### Matching a required volume per atom within crystals of space group P6/mmm

To find a volume per atom of 13.2 Å³ within 1.0 Å³ among 15 crystals of space group P6/mmm, the candidates are calculated one by one with PBE in VASP 6.6.1.

The following table gives the known mean atomic mass of every candidate.

\begin{tabular}{lr}
\hline
candidate & mean atomic mass (u) \\
\hline
Mg2BiN3 & 49.9 \\
GeB4P & 24.5 \\
TaBr4 & 100.1 \\
Mg3CdTe2 & 73.4 \\
Sr2Y & 88.0 \\
AlGa3N2 & 44.0 \\
Rb2PbS2 & 88.5 \\
Zn2Se & 69.9 \\
Al4Ni & 33.3 \\
CaRu7 & 93.4 \\
Sc3Te2 & 78.0 \\
Y3Mg2I2 & 81.3 \\
NdGaO2 & 61.5 \\
Be2Cd & 43.5 \\
Li2AlO & 14.2 \\
\hline
\end{tabular}

Earlier results for crystals of space group P6/mmm show that those with a higher mean atomic mass mostly have a larger volume per atom. This guides the choice of candidates.

First, Li2AlO is calculated, giving a volume per atom of 11.7 Å³. This result is too low, so the next candidate has a higher mean atomic mass: GeB4P, with 24.5 u. It gives 10.1 Å³. The calculation for GeB4P did not bring the result closer to the target, which shows that factors other than the mean atomic mass play a part. The search goes on. To raise the value, the next candidate is Be2Cd, with a higher mean atomic mass of 43.5 u. Its result is 13.3 Å³. The crystal therefore meets the requirement, and no further candidate is examined.